At what strain along [010] under uniaxial stress does the minimum direct gap of Al8In2Sb5P5 (Cm) reach 0.579 eV within 0.010 eV? Runs with PBE in VASP settle this. Calculations are available only at 0, +1.5, +3 and +4.5 %, so the answer must be chosen from these settings.

The search begins at +1.5 % with a value of 0.608 eV. This is too high, and one run does not show which way to go, so a second run follows at +3 %. It gives 0.644 eV. A straight line through the last two runs reaches the target near +0.3 %. The nearest available setting, 0 %, gives 0.535 eV. Neither 0 % nor +1.5 % reaches 0.579 eV within the tolerance, although their results enclose it and the two settings are neighbours. The better of them is +1.5 %, giving 0.608 eV. A straight line between their results meets the target at about +0.9 %.

A complete list of the runs, in the order they were made, appears in the table below.

<table>
<tr><th>strain (%)</th><th>minimum direct gap (eV)</th></tr>
<tr><td>1.5</td><td>0.608</td></tr>
<tr><td>3</td><td>0.644</td></tr>
<tr><td>0</td><td>0.535</td></tr>
</table>